### Which biaxial strain in the (001) plane yields the wanted mean nearest-neighbour distance for Ti3Ta4C7 (Cm)

Task: find the biaxial strain in the (001) plane at which the mean nearest-neighbour distance of Ti3Ta4C7 (Cm) reaches 2.13 Å, within 0.01 Å. Calculations with PBEsol in GPAW answer this. Runs are possible only at -3, -2, -1 and 0 %.

A first calculation at 0 % returns 2.17 Å. The value so far is too high. Since stretching a crystal usually moves its atoms apart, the next setting is -1 %. It gives 2.15 Å.

Drawing a straight line through the last two results puts the target at about -2.0 %. The run at -2 %, the nearest setting, gives 2.13 Å. Close enough to 2.13 Å. The search stops after three runs.